# PdPtGe (Pm): finding the share of Pt replaced by Ir that gives the wanted mean nearest-neighbour distance

Question: at which share of Pt replaced by Ir does the mean nearest-neighbour distance of PdPtGe (Pm) reach 2.5159 Å, within 0.0020 Å? Calculations with PET-OMat-S in UPET 0.3.1 are used to find out. Calculations are limited to 0, 33.3, 66.7 and 100 %.

Beginning with 66.7 %, the value comes out at 2.5051 Å.

Too low so far, and one run does not show which way to go. A second run at 100 % gives 2.4931 Å.

The last two runs, joined by a straight line, put the target near 37 %. Next is 33.3 %, the nearest available, with 2.5166 Å.

Close enough to 2.5159 Å. Stopped after three runs.